### Finding the pressure that gives Ta (bcc) a chosen volume per atom

The question is at which pressure the volume per atom of Ta (bcc) reaches 17.61 Å³, within 0.03 Å³. Calculations with PBEsol in the unnamed plane-wave code are used to answer it. No settings other than 0, 0.9, 4.5 and 15 GPa can be run.

Starting at 15 GPa, the calculation returns 16.58 Å³.

So far the value is too low. The relevant fact is that pressure lowers the volume per atom. Accordingly, 0.9 GPa is tried next. Its result is 17.60 Å³.

This meets the target of 17.61 Å³ within the tolerance. Two runs were needed in total.